This entry determines the strain along [11-20] under uniaxial stress at which MoS2 (R3m) attains a minimum direct gap of 1.72 eV, within a tolerance of 0.01 eV. The calculations use PBE+D3(BJ) and were run in GPAW 26.7.0. The available settings are restricted to 0, +0.8, +1.6 and +2.4 %, and no intermediate values can be computed.

At 0 %, the starting point, the result is 1.75 eV. The next run uses +0.8 % and gives 1.72 eV. It was chosen because the first run, at a setting at one end of the range, had given a value that was too high, which left only settings on one side. The result is thus close enough to the target, and the search is complete after two runs.